### Search over strain along [1-100] under uniaxial stress for a wanted density of Ta3Nb3Ru2C4 (P-3m1)

Calculations with MACE-MPA-0 in MACE 0.3.16 were used to find the strain along [1-100] under uniaxial stress at which Ta3Nb3Ru2C4 (P-3m1) has a density of 11.321 g/cm³, within 0.008 g/cm³. No runs can be made at settings other than -2, -1, 0, +1 and +2 %.

The first run, at 0 %, gave 11.264 g/cm³.

So far the value is too low. The next setting, -1 %, was picked on the side indicated by the fact that stretching a crystal usually lowers its density, and it gave 11.306 g/cm³.

The direction was right but the step too short, so the search went on to -2 %, which gave 11.347 g/cm³.

The search ended without a suitable setting. The results for -2 % and -1 %, which are neighbours among the available settings, enclose the target of 11.321 g/cm³, yet both lie outside the tolerance. -1 % comes closest, at 11.306 g/cm³, and linear interpolation between the two gives about -1.4 % for the target.